**WMoTe4 (P-6m2): finding the pressure that gives the wanted density**

To find the pressure at which the density of WMoTe4 (P-6m2) comes to 9.12 g/cm³ (within 0.04 g/cm³), I ran r2SCAN+rVV10 calculations in VASP 6.6.1. Settings other than 0, 1.5, 3, 4.5 and 6 GPa could not be run, so only those values are covered.

I began at 0 GPa and got 8.47 g/cm³. Given that pressure raises the density and that the result is too low, 3 GPa is next. That run returned 9.04 g/cm³. Right direction, not far enough. Going further to 4.5 GPa gives 9.25 g/cm³. No setting hits the target. The target of 9.12 g/cm³ lies between the results for 3 GPa and 4.5 GPa, two neighbouring settings, but neither is within tolerance. The closest is 3 GPa at 9.04 g/cm³, and a straight line between the two results reaches the target at about 3.6 GPa.